# Finding the pressure that gives BP (zinc blende) a chosen lattice parameter a

The lattice parameter a of BP (zinc blende) is to be brought to 4.37 Å, within 0.01 Å, by a suitable choice of pressure. The calculations use PBEsol in Quantum ESPRESSO 7.5. Only the settings 0, 5, 10 and 20 GPa are available for runs.

Starting at 5 GPa, the calculation gives 4.48 Å. Here the value is too high, and pressure usually shortens the lattice parameters. This points to 20 GPa as the next setting, which yields 4.37 Å. This is close enough to the target to fall within the tolerance, and the search finishes with two runs.